Among 14 crystals of two elements, I looked for one with a density of 5.835 g/cm³, within 0.200 g/cm³, calculating one at a time with MACE-MPA-0+D3(BJ) in MACE.

The table gives the mean atomic mass, known beforehand, for each candidate.

| candidate | mean atomic mass (u) |
|---|---|
| CdS (NiAs type) | 72 |
| SiO2 (P4_32_12) | 20 |
| SiO2 (C222_1) | 20 |
| SnC (P6_3mc) | 65 |
| GeO2 (P4_12_12) | 35 |
| InN (zinc blende) | 64 |
| CaSe (rock salt) | 60 |
| SiGe7 (P3m1) | 67 |
| Na2O (Pn-3m) | 21 |
| ZrO2 (P3_121) | 41 |
| CuCl (wurtzite) | 49 |
| BaSe2 (C2/c) | 98 |
| SI2 (rutile) | 95 |
| ZrO2 (fluorite) | 41 |

The guide here was a trend from earlier results for crystals of two elements, in which a higher mean atomic mass mostly comes with a higher density.

I started with SiGe7, which gave 4.957 g/cm³. With the result too low, CdS came next because of its higher mean atomic mass (72 u). It gave 5.960 g/cm³. This one fits, and the search ended after two runs.